Locating the share of Si replaced by Ti at which SiO2 (P3_121) reaches a set density

Target: a density of 2.188 g/cm³ for SiO2 (P3_121), give or take 0.010 g/cm³. The setting to find is the share of Si replaced by Ti. Calculations are done with PBE in GPAW 26.7.0. The available settings are 0, 33.3, 66.7 and 100 %. There are no runs at any other setting.

The first run is at 66.7 % and gives 2.249 g/cm³.

Too high, and one run alone gives no direction. At 100 % the result is 2.192 g/cm³.

Inside the tolerance. The search finishes after two runs.